## Screening crystals of space group P-3m1 for a given effective electron mass

One candidate at a time, r2SCAN calculations in GPAW 26.7.0 give the effective electron mass of 15 crystals of space group P-3m1, until one reaches 0.91 mₑ within 0.05 mₑ. For each candidate, the band gap is already known from previous calculations:

| candidate | band gap (eV) |
|---|---|
| CaCd2As2 | 0.750 |
| CsAu3Te2 | 2.358 |
| CsKI2 | 4.399 |
| RbKZrF6 | 7.492 |
| Mg2ZnO3 | 3.919 |
| CsLiI2 | 4.018 |
| LaLuSc2O6 | 3.546 |
| CsNaI2 | 4.159 |
| Rb2PtC2 | 1.246 |
| CaMg2Bi2 | 1.120 |
| CaCd2P2 | 1.315 |
| BaSr2Sn3O9 | 1.960 |
| Mg3P2 | 1.652 |
| TiSiO4 | 3.756 |
| BaSr2Ti3O9 | 2.228 |

Earlier results for crystals of space group P-3m1 show that those with a larger band gap mostly have a larger effective electron mass. This guides the choice among the candidates.

We begin with CaMg2Bi2. Its effective electron mass comes out as 0.30 mₑ. Since the value falls short of the target, BaSr2Ti3O9 follows, with a larger band gap of 2.228 eV. It yields 0.62 mₑ. A straight line through the last two results puts the target at a band gap of about 3.232 eV. Of the remaining candidates, LaLuSc2O6 comes nearest, with 3.546 eV, and it gives 0.94 mₑ. With a value this close to the target of 0.91 mₑ, this crystal is the answer, found after three runs.